Search over strain along [0001] under uniaxial stress for Fe4Si3Sn (R3): the mean nearest-neighbour distance should come to 2.3352 Å within 0.0005 Å. Calculations: SevenNet-0, SevenNet 0.13.0. The available settings are -0.5, 0, +0.5 and +1 %, and no runs can be made at other values.

The first run, at 0 %, gives 2.3396 Å.

Current value: too high. It is known that stretching a crystal usually moves its atoms apart. This points to -0.5 % as the next setting, and it gives 2.3354 Å. This meets the target within the tolerance, and no further runs are needed.